Among 11 crystals of three elements, a crystal is sought whose volume per atom is 12.039 Å³, to within 0.500 Å³. For this purpose the volume per atom is calculated candidate by candidate with PBE using VASP. The candidates are listed below together with their mean atomic mass, which is already known.

| candidate | structure | mean atomic mass (u) |
|---|---|---|
| Ti3AlSi2 | P6_3/mmc | 37.8 |
| LaRu2Si2 | I4/mmm | 79.4 |
| CaCuS2 | P4/mmm | 41.9 |
| Hf3Cr2Ga6 | Pmmn | 96.2 |
| Mn3Pd20P6 | Fm-3m | 85.5 |
| Cs3BrO | Pm-3m | 98.9 |
| Co8Pt4Ge5 | I4/m | 95.0 |
| Mg2ZnPt3 | R-3m | 116.5 |
| ZnPb3S4 | R-3m | 101.9 |
| Sc3B5N8 | C2 | 18.8 |
| CaMoO3 | cubic perovskite | 36.8 |

Among crystals of three elements, earlier results indicate that the volume per atom is mostly larger where the mean atomic mass is higher. The candidates are selected with this in mind.

As the first candidate, Ti3AlSi2 is taken. Its volume per atom comes out as 17.342 Å³. Since the value exceeds the target, a candidate with a lower mean atomic mass is chosen, namely Sc3B5N8 (18.8 u). The calculation yields 10.283 Å³. Since the value falls short of the target, a candidate with a higher mean atomic mass is chosen, namely CaMoO3 (36.8 u). The calculation yields 12.388 Å³. Since this value lies within the tolerance, the crystal is identified as the one that was sought, three runs having been made in all.